The question is which of 11 crystals of four elements has a longitudinal speed of sound of 6.28 km/s, to within 0.10 km/s. The longitudinal speed of sound is calculated for one candidate at a time with MACE-MPA-0+D3(BJ) in MACE 0.3.16. Earlier calculations give the following values of mean nearest-neighbour distance for the candidates.

```
candidate   structure  mean nearest-neighbour distance (Å)
KScSn2O6         Amm2                               2.1027
GaIn3As2P2       Amm2                               2.5039
TiPbBi2O6          R3                               2.1076
YAlGa2N4         Cmm2                               1.9584
MgZn2CdO4        Amm2                               2.0003
YAl2GaO6           R3                               1.9378
Ba2TaAlO6       Fm-3m                               2.1526
Ba3Hf2TiO9      P-3m1                               2.2085
ZrSiN2O            Cc                               1.7298
Mg3Zn2CdO6       P3m1                               1.9898
ScAlGa2N4       P-42m                               1.9394
```

Among crystals of four elements, a larger mean nearest-neighbour distance has mostly gone with a lower longitudinal speed of sound in earlier results. The search uses this as a guide.

A first run on ScAlGa2N4 returns a longitudinal speed of sound of 7.62 km/s.

That is too high, so a crystal with a larger mean nearest-neighbour distance is next: Ba2TaAlO6, whose mean nearest-neighbour distance is 2.1526 Å. It gives 6.37 km/s.

This crystal meets the target of 6.28 km/s, so no further candidates need checking.